### Adjusting the biaxial strain in the (001) plane to reach a wanted density in BaCaNb2O6 (P4/mmm)

We want the biaxial strain in the (001) plane at which BaCaNb2O6 (P4/mmm) has a density of 5.88 g/cm³. A deviation of up to 0.02 g/cm³ is acceptable. The calculations use PET-OMat-S in UPET 0.3.1. The allowed settings are -4.5, -3, -1.5 and 0 %, and no others.

At 0 %, the calculation gives 5.53 g/cm³. The value so far is too low. We know that stretching a crystal usually lowers its density. This tells us which side to search. The next setting is −3 %, and it gives 5.77 g/cm³. A linear estimate from the last two runs gives about −4.4 %. The nearest setting we can use is −4.5 %. There the value is 5.89 g/cm³. The result agrees with the target 5.88 g/cm³ within the tolerance. We stop after three runs.